Which of the crystals of four elements comes closest to the target minimum direct gap

Our aim was to identify, among 11 crystals of four elements, a crystal with a minimum direct gap of 2.94 eV to within 0.10 eV. Each candidate's minimum direct gap was calculated in turn with G0W0@PBE in VASP. Structural relaxation had already been carried out with PBEsol before these values were calculated. The mean atomic mass of every candidate is already known and is listed in the table below.

| candidate | mean atomic mass (u) |
|---|---|
| YScIn2N4 (P2/m) | 52.4 |
| ZrGe2SnO6 (R3m) | 45.1 |
| Li2ScInO4 (P-3m1) | 29.7 |
| AlGaInN3 (P2_1) | 42.3 |
| BeCdSeS (P3m1) | 58.1 |
| Ga2In2AsP3 (Pm) | 67.1 |
| Ga4SbAsP2 (Cm) | 67.2 |
| ScAlInN3 (P3m1) | 38.1 |
| MgZnAsI (P3m1) | 72.9 |
| Al3InAs3P (Cm) | 56.4 |
| Mg2VBO6 (R3) | 20.6 |

Since earlier work on crystals of four elements found that a higher mean atomic mass usually accompanies a smaller minimum direct gap, the candidates were chosen with this in mind.

The first candidate was Al3InAs3P, whose minimum direct gap came out as 2.06 eV. This is too low, so we turned next to a crystal with a lower mean atomic mass, namely ZrGe2SnO6, whose mean atomic mass is 45.1 u. It gave 4.50 eV. A straight line through the last two results puts the target at a mean atomic mass of about 52.3 u. Of the remaining candidates, YScIn2N4 comes nearest with 52.4 u, and it gave 2.96 eV. The search therefore stopped with this crystal as the one being looked for.